Share of Cl replaced by Br and the in-plane Young's modulus of MgCl2 (single layer)

The share of Cl replaced by Br is sought at which the in-plane Young's modulus of MgCl2 (single layer) comes to 35.98 N/m, within 0.30 N/m. The in-plane Young's modulus is calculated with PET-MAD-S 1.6 in UPET. Restriction: the setting is limited to 0, 16.7, 66.7, 83.3 and 100 %.

At 100 %, the first run gives 34.22 N/m. Since the first run already sat at an end of the range and came out too low, every remaining candidate lies on one side of it. Next: 66.7 %. Result: 35.85 N/m. The result lies within the tolerance around the target 35.98 N/m. The search stops after two runs.